Finding the pressure at which Bi (P4/nmm) reaches a target mean nearest-neighbour distance

We determine at what pressure the mean nearest-neighbour distance of Bi (P4/nmm) comes to 3.1875 Å within a tolerance of 0.0020 Å. The calculations are carried out with PBEsol in GPAW. Only the settings 0, 0.5, 1, 1.5 and 2 GPa are admissible in the runs, which means that the search proceeds over these values alone.

Starting at 0 GPa, we obtain 3.2238 Å.

As the current result is too high and pressure usually brings the atoms closer together, the search continues on the side this indicates, with 0.5 GPa. That run gives 3.2136 Å.

Drawing a straight line through the two most recent results, we estimate that the target is reached near 1.78 GPa. We therefore run at 2 GPa, the closest available setting, and obtain 3.1867 Å.

With this value inside the tolerance, the search is complete after three runs.